Strain along [010] under uniaxial stress as a control on the mean nearest-neighbour distance of CeSi (Pnma)

We sought the strain along [010] under uniaxial stress at which the mean nearest-neighbour distance of CeSi (Pnma) reached 2.7458 Å to within 0.0010 Å, using SevenNet-l3i5 calculations in SevenNet 0.13.0. Runs were possible only at -1.6, -0.8, 0, +0.8 and +1.6 %.

A first run at 0 % gave 2.7515 Å. -0.8 % came next and gave 2.7455 Å. It was chosen because the value had been too high and stretching a crystal usually moves its atoms apart. This met the target of 2.7458 Å within the tolerance after two runs in total. Between the runs, interpolation gave about -0.760 % for exactly 2.7458 Å.